At which biaxial strain in the (010) plane does the mean nearest-neighbour distance of AlGaPN (Pmm2) reach 2.0895 Å, within 0.0010 Å? We answer this with PBE calculations in VASP. Only -1, -0.5, 0, +0.5 and +1 % can be chosen as settings for a run.

At 0 %, the starting point, the result is 2.0838 Å. The value so far is too low. Since stretching a crystal usually moves its atoms apart, the next run uses +1 %, which gives 2.0965 Å. From the last two runs, a straight line suggests +0.45 %. We take the nearest available setting, +0.5 %, and obtain 2.0901 Å. Since this lies within the tolerance, we stop here.

The table below lists every run described above, in the order in which it was made.

```
strain (%)	mean nearest-neighbour distance (Å)
0	2.0838
1	2.0965
0.5	2.0901
```